The question addressed here is at which strain along [11-20] under uniaxial stress the mean nearest-neighbour distance of MgCd2AsP (P3m1) reaches 2.712 Å, within 0.002 Å, and calculations with MACE at the MACE-MPA-0 level are used to answer it. Because runs can be performed only at 0, +1.2, +2.4 and +3.6 %, the discussion that follows is confined to these settings.

At 0 %, the initial calculation yields 2.726 Å. A value that is too high at the very end of the range leaves only the settings on one side to be tried, and the search accordingly moved to +1.2 %, where the result was 2.711 Å. This lies within the tolerance, and the search ended there.